This search sought the biaxial strain in the (110) plane giving SnO2 (rutile) a density of 6.84 g/cm³, within 0.02 g/cm³. All runs used rigid-ion Morse with LAMMPS. Runs were possible only at 0, +1.2, +2.4 and +3.6 %.

At 0 %, the first run gave 6.97 g/cm³. The last value came out too high. As stretching a crystal usually lowers its density, the appropriate side was clear, and +2.4 % produced 6.72 g/cm³. A linear estimate from the last two runs put the target near +1.2 %. The run at +1.2 %, the closest setting available, gave 6.84 g/cm³. As this lay within the tolerance, the search stopped here, having used three runs.